This section finds, by HSE06@PBE calculations in GPAW 26.7.0, the share of Se replaced by S at which the band gap of GeSnSe4 (single layer) comes within 0.050 eV of 1.557 eV. Structures: relaxed with PBEsol prior to the calculations reported here. Calculations are available only at 0, 37.5, 50, 87.5 and 100 %.

An initial calculation at 37.5 % gives 0.999 eV. This is too low. The direction of the dependence is not yet known, so a second run is made at 50 %. It gives 1.036 eV. Right direction, insufficient step. Continuing to 100 % gives 1.779 eV. The straight line through the previous two results meets the target at roughly 85 %, so the next run is at 87.5 %, the closest setting available. It gives 1.562 eV. The deviation from the target 1.557 eV is within the tolerance, so the search stops here.